We seek the biaxial strain in the (0001) plane at which VAlC2 (P3m1) has a mean nearest-neighbour distance of 1.9296 Å, to within 0.0020 Å. The mean nearest-neighbour distance is calculated with PET-OMat-S using UPET. Consider only -1, 0, +1 and +2 %, since runs at any other setting are not possible here.

At +1 %, the calculation yields 1.9534 Å. The value so far is too high. Since stretching a crystal usually moves its atoms apart, the next setting is -1 %. It gives 1.9288 Å. Since this agrees with the target 1.9296 Å within the tolerance, the search stops here.